Matching a desired effective electron mass among crystals that contain sodium

Calculations with LDA in Quantum ESPRESSO, one candidate at a time, are used to find which of 10 crystals that contain sodium has an effective electron mass of 1.3 mₑ, allowing 0.1 mₑ. The structures themselves were not optimized in this step but had already been relaxed with PBEsol. What earlier calculations tell us about the minimum direct gap of the candidates is summarised in this table.

| candidate | minimum direct gap (eV) |
|---|---|
| NaAlO2 (P6_3/mmc) | 1.7 |
| NaSbTeSe (R3m) | 1.2 |
| NaTlO2 (R-3m) | 0.7 |
| CsNaH2 (R-3m) | 2.1 |
| NaCNO (R3m) | 4.4 |
| NaIn2AgS4 (C2/m) | 0.9 |
| Cs2NaYCl6 (Fm-3m) | 4.9 |
| NaLaSe2 (R-3m) | 2.5 |
| KNaTe (P4/nmm) | 1.8 |
| NaCO2 (P2_1/c) | 3.4 |

Earlier results for crystals that contain sodium offer a useful guide: among them, a larger minimum direct gap mostly goes with a larger effective electron mass. That pattern shapes the choice of which candidate to try.

1. For CsNaH2, the first crystal tried, the result is 0.5 mₑ.
2. The result falls short, which calls for a crystal with a larger minimum direct gap. The choice falls on NaCNO, at 4.4 eV, and the calculation gives 0.6 mₑ.
3. That is too low, so the next candidate should have a larger minimum direct gap: Cs2NaYCl6, with 4.9 eV. It gives 1.3 mₑ.

This is within the tolerance of the target value, so this crystal is the answer.